The task is to find the share of Ga replaced by Al at which Ga2O3 (C2/m) has a lattice parameter a of 12.2938 Å, within 0.0060 Å. The calculations use PBE in VASP 6.6.1. The available settings are limited to 0, 25, 50, 75 and 100 %.

At 100 %, the first calculation gives 11.9282 Å. The first run used a setting at one end of the range. Its value was too low. Only settings on one side remain. The next run uses 75 %. It gives 12.0947 Å. A straight line through the last two runs reaches the target near 45 %. The nearest available setting is 50 %, which gives 12.2778 Å. The result is still short of the target, though it moved the right way. The next run, at 25 %, gives 12.3094 Å. The search ends without a match. Between the neighbouring settings 25 % and 50 %, the results bracket 12.2938 Å. Neither is close enough. The best is 25 %, with 12.3094 Å. A straight line puts the target at about 37 %.